This entry tracks the search for the biaxial strain in the (100) plane that brings the strain normal to the plane of PbS2 (I4/mcm) to 1.20 %, within 0.10 %, using PBE calculations in CP2K 2026.2. Runs exist for -1, -0.5, +0.5 and +1 % and for no other settings.

A first calculation at +0.5 % comes out at −0.61 %.

So far the result is too low. We know that a crystal that is stretched in a plane usually gets thinner across it, so the search moves to −0.5 %. That run gives 0.62 %.

The last two points, joined by a straight line, hit the target at about −0.97 %. At −1 %, the nearest setting on offer, the result is 1.25 %.

This lands within the tolerance around the target of 1.20 %, so no further runs are needed.

Here are all the runs described above, in the order they were made.

| strain (%) | normal strain (%) |
|---|---|
| 0.5 | −0.61 |
| −0.5 | 0.62 |
| −1 | 1.25 |